## Selection of a crystal with a required Debye temperature from crystals of space group P4/mmm

Which of 11 crystals of space group P4/mmm has a Debye temperature of 751 K, to within 20 K? Candidates are calculated one after another with PET-OMAD-S in UPET. Earlier calculations provide the mean nearest-neighbour distance for every candidate, as given in the following table.

```
candidate   mean nearest-neighbour distance (Å)
AlCuAg2                                    2.75
LiLaAg2                                    3.11
Cs2YAgI6                                   3.13
NbAlRu2                                    2.64
ZrSiCN                                     2.17
GaInSe2                                    2.82
CaMg2AsN                                   2.34
MgSc2AlAg4                                 2.84
Mg4SiSn                                    2.80
LaPd2Pb                                    3.05
YScCu2                                     2.88
```

The search is guided by earlier results for crystals of space group P4/mmm: in these, a larger mean nearest-neighbour distance is mostly accompanied by a lower Debye temperature.

The search begins with AlCuAg2, for which the calculated Debye temperature is 279 K.

This lies below the target. With its smaller mean nearest-neighbour distance of 2.17 Å, ZrSiCN is calculated next and gives 742 K.

This is close enough to the target of 751 K, and the search concludes with this crystal after two runs.